### Adjustment of thickness of a hydrogen-capped film with (001) faces toward a set band gap for Si (diamond)

At which thickness of a hydrogen-capped film with (001) faces does the band gap of Si (diamond) come to 1.19 eV, within 0.04 eV? This was answered with WC calculations in SIESTA 5.4.2. Runs were possible only at 5.4, 6.8, 8.2 and 9.5 Å.

The first run, at 5.4 Å, gave 1.95 eV. An initial value above the target, obtained at the limit of the range, left settings on only one side to try. Next was 8.2 Å: 1.41 eV. Since the last step had not gone far enough, the search continued to 9.5 Å, which gave 1.21 eV. This was close enough to 1.19 eV to end the search. In total it took three runs.